**Screening of crystals that contain cadmium for a chosen effective electron mass**

The aim is an effective electron mass of 0.39 mₑ (within 0.02 mₑ) among 11 crystals that contain cadmium. PW91 calculations in GPAW 26.7.0 treat one candidate at a time. Crystal structures were relaxed beforehand with PBE.

Previously calculated values of the minimum direct gap for all candidates are collected in the table that follows.

| candidate | structure | minimum direct gap (eV) |
|---|---|---|
| Mg3Zn4CdO8 | Pm | 1.3 |
| Al6Cd4SO12 | I-43m | 2.8 |
| Zn2CdHgTe4 | Cm | 0.3 |
| Cd2TeS | Cm | 0.4 |
| ZnCd3Se4 | Cm | 0.6 |
| CdPbS2 | P3m1 | 1.9 |
| Li2CdSiTe4 | I-4 | 1.7 |
| CdCO3 | R-3c | 3.5 |
| MgCdSn2O6 | R3 | 1.7 |
| MgCdPb2O4 | Pm | 2.1 |
| Mg3CdHg2Te6 | Pm | 0.5 |

Earlier results for crystals that contain cadmium indicate that those with a larger minimum direct gap mostly have a larger effective electron mass, which is used to guide the search.

First in line is MgCdSn2O6, with an effective electron mass of 0.22 mₑ.

Next is Al6Cd4SO12, whose minimum direct gap of 2.8 eV is larger. Its result is 0.38 mₑ.

Since this agrees with the target of 0.39 mₑ, the search ends with this crystal.